The lattice parameter a of GaB2PN2 (P3m1) and the pressure needed to reach a given value

We now ask at which pressure the lattice parameter a of GaB2PN2 (P3m1) reaches 2.9690 Å, to within 0.0040 Å, and we answer this with calculations using PBEsol in VASP. We should keep in mind that runs are possible only at 0, 4, 8, 12 and 16 GPa.

At 0 GPa, the first calculation gives a value of 3.0053 Å. To correct a value that is too high, we use the fact that pressure usually shortens the lattice parameters. It points to 4 GPa as the next setting, for which we find 2.9853 Å. A straight line through the last two runs reaches the target at about 7.3 GPa. The nearest available setting is 8 GPa, which gives 2.9667 Å. That falls within the tolerance, so no further runs are needed, and the search is complete after three runs.